Target density for Hf2TiWO8 (Pm): search over biaxial strain in the (001) plane

Calculations with PBEsol in VASP 6.6.1 are used to determine the biaxial strain in the (001) plane at which the density of Hf2TiWO8 (Pm) equals 8.69 g/cm³, within 0.01 g/cm³. Calculations are available only at the following settings: -2.4, -1.6, -0.8 and 0 %.

The search starts at 0 %, with a result of 8.53 g/cm³.

It is known that stretching a crystal usually lowers its density. As the value was too low, the search moved to −1.6 %, and the result was 8.64 g/cm³.

A linear estimate based on the last two runs points to about −2.33 %, and the nearest available setting, −2.4 %, yields 8.69 g/cm³.

The result agrees with the target of 8.69 g/cm³ within the tolerance, so no further runs were made.

For reference, the runs are tabulated below in the order in which they were made.

```
strain (%)	density (g/cm³)
0	8.53
-1.6	8.64
-2.4	8.69
```